Which strain along [0001] under uniaxial stress gives Li2TaNbO6 (R-3) a density of 5.782 g/cm³ within 0.007 g/cm³? Runs with PBE in VASP 6.6.1 answer this. Calculations can be run at 0, +1.5, +3 and +4.5 % and at no other settings.

Run 1 at 0 %: 5.870 g/cm³. The value so far is too high. Since stretching a crystal usually lowers its density, the next setting is +3 %, which gives 5.803 g/cm³. The last two runs, joined by a straight line, put the target near +3.9 %. At +4.5 %, the closest setting available: 5.769 g/cm³. The target 5.782 g/cm³ lies between the results for +3 % and +4.5 %, yet both miss the tolerance. The nearest is +4.5 %, at 5.769 g/cm³. Interpolating linearly gives roughly +3.9 %.